**Finding the biaxial strain in the (100) plane that gives HfTi3O8 (C2/m) a desired in-plane stress**

Suppose we need the in-plane stress of HfTi3O8 (C2/m) to be −6.18 GPa, within 0.60 GPa. Calculations with PET-MAD-S 1.6 in UPET tell us which biaxial strain in the (100) plane achieves this. Calculations are available only at the following settings: -2, -1, +1 and +2 %.

The first run, at +2 %, gives 6.59 GPa. With the result too high, we can rely on a simple physical fact: more stretching needs more tensile stress. The setting that this suggests next is −1 %, and it gives −3.15 GPa. From a linear estimate based on the last two runs, the target should be reached near −1.9 %. The closest setting we can use is −2 %, and it yields −6.30 GPa. This is close enough to −6.18 GPa to end the search, which took three runs in total.

The table below lists every run described above, in the order in which it was carried out.

| strain (%) | in-plane stress (GPa) |
|---|---|
| 2 | 6.59 |
| −1 | −3.15 |
| −2 | −6.30 |